**Picking a crystal from crystals that contain indium to match a set band gap**

Problem: which of 11 crystals that contain indium has a band gap of 1.153 eV, within 0.050 eV? I calculate the band gap with PBE in VASP, one candidate at a time.

I start from the volumes per atom found in earlier calculations, listed here for each candidate.

\begin{tabular}{lr}
\hline
candidate & volume per atom (Å³) \\
\hline
Al4InP5 (R3m) & 21.889 \\
YAl2In2N5 (Cm) & 14.033 \\
InF3 (R-3c) & 16.198 \\
AlIn3As4 (P3m1) & 28.023 \\
AlGa3In2As3P3 (P1) & 23.970 \\
Eu2InHg (Heusler) & 30.151 \\
SrGa2In2 (Imm2) & 26.138 \\
In6SbAsP4 (Cm) & 28.529 \\
Al2In3As5 (Cm) & 26.959 \\
Ga2InAs3 (Imm2) & 25.620 \\
GaInB2N4 (R3m) & 9.689 \\
\hline
\end{tabular}

Earlier results for crystals that contain indium show that those with a larger volume per atom mostly have a smaller band gap. I use this to choose the next candidate.

I begin with Eu2InHg and get a band gap of 0.000 eV. To bring the value up I need a smaller volume per atom, so I calculate Al4InP5 (21.889 Å³) and find 1.169 eV. This is the crystal I was looking for, found after two runs.